This search covers 14 crystals that contain gallium, and the aim is a bulk modulus of 60 GPa within 6 GPa. Candidates are calculated one by one with PBE in the unnamed code.

From earlier calculations, the mean nearest-neighbour distances of the candidates are as follows.

| candidate | structure | mean nearest-neighbour distance (Å) |
|---|---|---|
| Ga2In2Sb3P | R3m | 2.63 |
| Al3GaIn2N6 | P3m1 | 1.95 |
| GaIn3O6 | R-3 | 2.08 |
| GaAs | wurtzite | 2.48 |
| Sc3Ga2InN6 | C2/m | 2.17 |
| AlGaPN | P3m1 | 2.06 |
| Ca4LiGaAs4 | Cm | 2.68 |
| Ga2Te2S | Cc | 2.47 |
| GaInHgTe4 | I-4 | 2.73 |
| Ga3InSb4 | Amm2 | 2.71 |
| Al2Ga3InN6 | Cm | 1.94 |
| AlGa2In2Sb5 | R3m | 2.74 |
| GaInO3 | R32 | 2.05 |
| AlGa2InAs4 | Cm | 2.50 |

In earlier results for crystals that contain gallium, the bulk modulus is mostly lower where the mean nearest-neighbour distance is larger. This is used to choose the next candidate.

The search opens with Ca4LiGaAs4, which gives 42 GPa. The value lies below the target, so the search turns to a smaller mean nearest-neighbour distance and takes Ga2In2Sb3P, at 2.63 Å. This gives 44 GPa. According to a straight line through the last two points, a mean nearest-neighbour distance of about 2.23 Å should meet the target. The closest remaining choice, Sc3Ga2InN6 at 2.17 Å, gives 184 GPa. Drawing a straight line through the two latest results gives a mean nearest-neighbour distance of about 2.58 Å. Among the remaining crystals, AlGa2InAs4 (2.50 Å) is nearest, with a result of 58 GPa. Its value matches the target of 60 GPa within the tolerance, so the search ends here.